This search looks for the biaxial strain in the (100) plane that gives HgCl2 (Pnma) a band gap of 5.431 eV, within 0.020 eV. All runs use G0W0@PBE in VASP 6.6.1. The structures used here come from an earlier relaxation with HSE06+D3. The available settings are 0, +1.5, +3 and +4.5 %, and no others can be run.

Starting at +1.5 %, we get 5.223 eV.

That falls short of the target. To see which way to go we need a second run, at +4.5 %, and it gives 5.431 eV.

That lands within the tolerance, so we are done after two runs.